**Which biaxial strain in the (0001) plane brings the mean nearest-neighbour distance of TiSiC2 (P3m1) to a set value?**

At which biaxial strain in the (0001) plane does the mean nearest-neighbour distance of TiSiC2 (P3m1) reach 1.917 Å, within 0.001 Å? You answer this with r2SCAN+rVV10 calculations in VASP 6.6.1. You can run the calculation only at -0.75, 0, +0.75 and +1.5 %.

The first run, at +1.5 %, gives 1.920 Å. So far the result is too high. We know that stretching a crystal usually moves its atoms apart. This tells us which side to search, and the next run uses 0 %, which gives 1.914 Å. Drawing a straight line through the last two results puts the target near +0.75 %. The run at +0.75 %, the nearest setting, gives 1.917 Å. That meets the target within the tolerance. The search ends here, after three runs.